Search for the biaxial strain in the (0001) plane that sets the minimum direct gap of Sc2GaInN4 (R3m)

The aim is to find the biaxial strain in the (0001) plane at which Sc2GaInN4 (R3m) has a minimum direct gap of 1.112 eV, within 0.007 eV. The minimum direct gap is calculated with PBE in VASP. The available settings are limited to -3, -1.5, 0, +1.5 and +3 %.

The search begins at -1.5 %, with a result of 1.250 eV. This is too high, and one run does not show in which direction to go, so a second run is made at -3 %. It gives 1.251 eV. The wrong direction was taken. At 0 %, on the other side, the value is 1.220 eV. Moving further in the same direction, to +1.5 %, gives 1.171 eV. Drawing a straight line through the last two results gives about +3.3 % for the target. We use +3 %, the nearest available setting, and obtain 1.110 eV. The target is reached at +3 %, where the value is 1.110 eV. In total, five runs were made.